We ask at which pressure the effective electron mass of Ba2HfTiO6 (P4mm) reaches 0.66 mₑ, within 0.01 mₑ. We answer this with r2SCAN calculations in VASP. Calculations are available only at 0, 5, 10 and 20 GPa.

We start at 0 GPa. This gives 0.72 mₑ. The opening run, at an extreme setting, returns too high a value. This leaves settings on one side only. With 5 GPa, the result is 0.69 mₑ. Fitting a straight line to the last two points gives roughly 10.0 GPa. The nearest setting we can use is 10 GPa. It returns 0.66 mₑ. The target is met at 10 GPa, with 0.66 mₑ. The search used three runs in total.